Question: for which biaxial strain in the (11-20) plane is the mean nearest-neighbour distance of ZnTe (P6_422) equal to 2.631 Å, within 0.003 Å? I settle it with calculations at the PBEsol level in VASP. The settings available to me are -2.4, -1.2, 0, +1.2 and +2.4 %, and nothing in between.

Starting at +1.2 %, I get 2.673 Å. With the value too high, I use the fact that stretching a crystal usually moves its atoms apart and pick 0 % next. This gives 2.664 Å.

The direction was right, the step too small, so I try −1.2 % further on, which gives 2.646 Å. I draw a straight line through the last two results. It meets the target near −2.2 %, so I run at −2.4 %, the closest setting, and get 2.630 Å. That is close enough to the target of 2.631 Å, and I stop.